Suppose we need a band gap of 1.11 eV, within 0.07 eV, and have 8 crystals that contain selenium to choose from. Using HSEsol+SOC in the unnamed plane-wave code, we calculate the band gap of one candidate after another. Before these calculations, the structures had been relaxed with a different method, r2SCAN.

For guidance we use the mean atomic mass, which is known for all candidates:

```
candidate         structure  mean atomic mass (u)
Mg4TeSe3              Pm-3m                  57.7
BaZrSe3    cubic perovskite                  93.1
Cd5Te2Se3               R3m                 105.4
Ca4TeSe3              Pm-3m                  65.6
Cd4TeSe3              Pm-3m                 101.8
Hg5Te2Se3               R3m                 149.5
Zn5Te2Se3               R3m                  81.9
Zn4TeSe3              Pm-3m                  78.3
```

For crystals that contain selenium, earlier results suggest that the band gap is mostly smaller when the mean atomic mass is higher. We let this guide the search.

Candidate one is Cd4TeSe3, and its band gap is 0.00 eV. Too low. We pick a crystal with a lower mean atomic mass, Ca4TeSe3 (65.6 u), and get 2.51 eV. A linear estimate from the last two results points to a mean atomic mass near 85.8 u. The closest remaining candidate is Zn5Te2Se3, at 81.9 u, which gives 1.11 eV. That is close enough to the target of 1.11 eV, so this crystal is the answer.